We search 11 crystals of the Cu3Au type that contain mercury for a maximum zone-centre phonon frequency without LO shift of 100 cm⁻¹, allowing a tolerance of 3 cm⁻¹. Each candidate is treated individually with VASP 6.6.1 at the PBEsol level. The mean atomic mass of each candidate, already known, is listed below.

| candidate | mean atomic mass (u) |
|---|---|
| Ag3Hg | 131 |
| HgPt3 | 196 |
| LaHg3 | 185 |
| CuHg3 | 166 |
| ZrHg3 | 173 |
| LiHg3 | 152 |
| NaHg3 | 156 |
| AuHg3 | 200 |
| MgHg3 | 157 |
| TaHg3 | 196 |
| BaHg3 | 185 |

Among crystals of the Cu3Au type that contain mercury, previous calculations indicate that a higher mean atomic mass generally accompanies a lower maximum zone-centre phonon frequency without LO shift, and the selection is made accordingly. For the first candidate, CuHg3, the calculation yields 114 cm⁻¹. The value lies above the target. The next candidate, ZrHg3, has a higher mean atomic mass of 173 u and gives 136 cm⁻¹. The result for ZrHg3 moved away from the target, contrary to the rule of thumb, indicating that the mean atomic mass is not the only factor. The search continues. With the result too high, HgPt3 is selected for its higher mean atomic mass (196 u). Its calculated value is 176 cm⁻¹. Contrary to the rule of thumb, HgPt3 moved the result away from the target. Evidently the mean atomic mass does not account for everything, and the search goes on. With the result too high, AuHg3 is selected for its higher mean atomic mass (200 u). Its calculated value is 101 cm⁻¹. With this result, the desired crystal has been found after four runs in total.